Dependence of the volume per atom of Mg7MnAs4 (P-42m) on pressure

For Mg7MnAs4 (P-42m), we seek the pressure at which the volume per atom comes to 22.004 Å³ within 0.080 Å³, using PBE calculations in VASP. Calculations are available only at 0, 1, 2 and 3 GPa, so the answer must be chosen from these settings.

The first run, at 3 GPa, gives 21.492 Å³. Because pressure lowers the volume per atom, a value that is too low calls for a move to 1 GPa. That setting gives 22.596 Å³. From a linear estimate based on the last two runs, the target should lie near 2.1 GPa. The run at 2 GPa, the nearest available setting, gives 21.971 Å³. With this result inside the tolerance, the search stops.